At what pressure is the band gap of SbI3 (R-3) equal to 2.828 eV, within 0.030 eV? We settle this with GLLB-SC calculations in GPAW. The structures used here had already been relaxed with PBE+D3(BJ). Keep in mind that the runs are limited to 0, 2, 4 and 8 GPa.

The first run, at 0 GPa, gives 3.123 eV.

We started at the edge of the range and landed too high. From here the search can only go one way, so we try 2 GPa. This gives 2.892 eV.

That step went the right way but not far enough, so we go further, to 8 GPa. It gives 2.377 eV.

The runs at 2 GPa and 8 GPa fall on either side of the target. A run at 4 GPa, in between, gives 2.742 eV.

There is no setting that meets the target. It lies between the results for 2 GPa and 4 GPa, and neither is close enough. We keep 2 GPa as the closest, with 2.892 eV, and note that a linear interpolation gives about 2.9 GPa for 2.828 eV.